Finding the biaxial strain in its plane that gives ZrHfSe4 (single layer) a chosen band gap

The task is to find the biaxial strain in its plane that brings the band gap of ZrHfSe4 (single layer) to 0.525 eV, within 0.010 eV. Each run is a PBE calculation in FLEUR. The crystal structures were relaxed beforehand with PBEsol. Only the settings 0, +0.8, +1.6 and +2.4 % are open to us.

At +1.6 %, the first run yields 0.615 eV. We are above the target. To learn the direction, a second run is needed. At 0 % it gives 0.416 eV.

A linear estimate from the last two runs points to about +0.88 %. The closest setting we can use is +0.8 %. The result there is 0.518 eV. The target was 0.525 eV. This result lies within the tolerance, so we stop after three runs.